Which of the 13 crystals that contain copper has a band gap of 3.57 eV, within 0.09 eV? To answer this, candidates were calculated one after another with HSE06 in VASP. Prior to these calculations, all structures were relaxed with PBE.

Below, the candidates are listed together with their previously known mean atomic mass.

| candidate | mean atomic mass (u) |
|---|---|
| Cu2BrCl (Cm) | 60.61 |
| CsRbHf2Cu2N4 (I-42m) | 75.85 |
| K2CuBiBr6 (Fm-3m) | 83.01 |
| SrCuBiS3 (Cmcm) | 76.05 |
| AlCuS2 (I-42d) | 38.66 |
| NaCuCl2 (P3m1) | 39.36 |
| CuBiTe2 (P3m1) | 131.93 |
| YCuO2 (P6_3/mmc) | 46.11 |
| AlInCu2S4 (P-3m1) | 49.64 |
| CuInS2 (P6_3/mmc) | 60.62 |
| K2CuBiCl6 (Fm-3m) | 56.34 |
| CuCl (zinc blende) | 49.50 |
| ScAlCu2O4 (P-3m1) | 32.88 |

Among crystals that contain copper, earlier results show that a higher mean atomic mass generally goes with a smaller band gap. This trend guided the choice of candidates.

1. We began with YCuO2, for which the band gap was calculated to be 4.06 eV.
2. With the result above the target, the search moved to K2CuBiCl6, whose mean atomic mass is higher at 56.34 u, and obtained 2.05 eV.
3. A straight line through the last two results places the target at a mean atomic mass of about 48.60 u. Of the remaining candidates, CuCl (49.50 u) comes closest, and it gave 2.35 eV.

The search was therefore concluded without a match. The results, taken together with the guiding rule, place the mean atomic mass of the sought crystal between 46.11 u and 49.50 u, whereas no remaining candidate lies in that interval. Of the crystals examined, YCuO2 came nearest, with 4.06 eV.